At which biaxial strain in the (100) plane does the density of Sr2TiO4 (I4/mmm) reach 4.84 g/cm³, within 0.01 g/cm³? Calculations with rigid-ion Morse in LAMMPS answer this. We can run the calculation at -1.5, -0.75, 0, +0.75 and +1.5 % only.

The calculation at 0 % comes first. It gives 4.92 g/cm³.

The result is too high. Recall that stretching a crystal usually lowers its density. We therefore try +1.5 % and get 4.84 g/cm³.

The result is close enough to 4.84 g/cm³. The search ends after two runs.